## Target mean nearest-neighbour distance of Al2Ga2Ni7 (P-6m2): scan in biaxial strain in the (0001) plane

This section finds the biaxial strain in the (0001) plane giving Al2Ga2Ni7 (P-6m2) a mean nearest-neighbour distance of 2.3586 Å, within 0.0009 Å, using PBE calculations in VASP 6.6.1. Runs exist for -3, -2, -1 and 0 % only. Other settings are not covered.

A first calculation at 0 % gives 2.3762 Å. The current value is too high. Since stretching a crystal usually moves its atoms apart, the next setting is −1 %, which gives 2.3692 Å. The last step moved in the right direction but not far enough. The next run, at −2 %, gives 2.3631 Å. A straight line through the last two runs reaches the target at about −2.7 %. The nearest available setting is −3 %, which gives 2.3587 Å. This value meets the target within the tolerance, and the search is finished after four runs.